For Se (C2/m), the pressure is changed until the density is 4.94 g/cm³, within 0.04 g/cm³. All runs are done with rVV10 in the unnamed plane-wave code. Only the values 0, 1, 2, 3 and 4 GPa can be sampled in the calculations.

The search begins at 3 GPa, which gives 5.20 g/cm³. The value is too high at this point. We moved to 2 GPa, since pressure raises the density. The new value is 5.01 g/cm³. The step went the right way. Going further, to 1 GPa, gives 4.81 g/cm³. The results for 1 GPa and 2 GPa lie on either side of the target of 4.94 g/cm³. These settings are neighbours. Neither is within the tolerance, so no setting fits. The nearest result is 5.01 g/cm³, from 2 GPa. Between the two, a straight line reaches the target at about 1.7 GPa.